Finding the biaxial strain in the (001) plane at which Al2Ga3InN6 (Cm) attains a chosen minimum direct gap

Using r2SCAN in VASP, I searched for the biaxial strain in the (001) plane at which the calculated minimum direct gap of Al2Ga3InN6 (Cm) equals 2.085 eV to within 0.005 eV. Calculations can be carried out only at the following settings: -1, 0, +1 and +2 %.

I started the search at +2 %, which gave 2.012 eV. My first run, at an end of the range of settings, fell short of the target. With every remaining setting on one side of it, I continued with +1 % and obtained 2.054 eV. From a linear estimate through the last two points, the target should lie at roughly +0.3 %. I chose 0 % as the nearest available setting, which gave 2.083 eV. This is close enough to 2.085 eV to fall within the tolerance, so no further runs were needed.